Target: volume per atom of Zn2Ag (P6_3/mmc) equal to 17.864 Å³ ± 0.200 Å³, varying the share of Zn replaced by Mg. Method: PBEsol, run in the unnamed plane-wave code. Runs can be performed at 0, 25, 50, 75 and 100 %, and at no other setting.

The search begins at 25 %, where the value obtained is 15.738 Å³. Since the result lies below the target and one run fixes no direction, a further run is made at 75 %. It yields 18.616 Å³.

Bracket: 25 % to 75 %. Next run at 50 %: 17.421 Å³. The search ends without a setting within the tolerance. The neighbouring settings 50 % and 75 % give results on either side of 17.864 Å³. The nearest result is that of 50 %, 17.421 Å³. A straight line between the two results gives the target at approximately 59 %.